Biaxial strain in the (0001) plane and the density of Na8InHg3Pb4 (P-6m2)

We search for the biaxial strain in the (0001) plane that brings the density of Na8InHg3Pb4 (P-6m2) to 5.748 g/cm³ within 0.020 g/cm³, using PBE in the unnamed code. The setup permits calculations at -1.5, 0, +1.5 and +3 % and at no other settings.

A first calculation at 0 % returns 5.892 g/cm³.
The current result is too high, and stretching a crystal usually lowers its density. The search therefore tries +3 % next and obtains 5.601 g/cm³.
The linear estimate from the last two runs puts the target near +1.5 %. We run the closest setting, +1.5 %, and get 5.745 g/cm³.
That result meets the tolerance, and the search ends after three runs.